**Screening crystals of two elements for a chosen shear modulus**

Our goal is to find, among 15 crystals of two elements, a crystal with a shear modulus of 18 GPa, to within 2 GPa. The shear modulus is calculated with LDA in CP2K, one candidate at a time.

We start from what earlier calculations tell us about the volume per atom of each candidate:

```
candidate    structure  volume per atom (Å³)
ZnO          rock salt                   9.5
Si7C             P-43m                  16.7
InSb         rock salt                  27.0
ZnS           wurtzite                  18.7
GeSn         rock salt                  22.6
SnS2            P6_3mc                  21.5
Ge5Pb            I-4m2                  24.2
LaSb         rock salt                  33.0
GaSe          P6_3/mmc                  23.7
CuTe              Pmmn                  22.1
ZrZn3       Cu3Au type                  15.5
La3Pb       Cu3Au type                  30.9
AlP        zinc blende                  20.0
AlAs         rock salt                  17.7
ZrN          rock salt                  11.6
```

To choose the next candidate, we lean on earlier results for crystals of two elements, which show that those with a larger volume per atom mostly have a lower shear modulus.

First up is SnS2, with a shear modulus of 27 GPa. The result exceeds the target. The next choice, GeSn, has a larger volume per atom of 22.6 Å³ and gives 23 GPa. The result exceeds the target, so a larger volume per atom is needed. GaSe has 23.7 Å³ and gives 19 GPa. That matches the target of 18 GPa, and we can stop after three runs.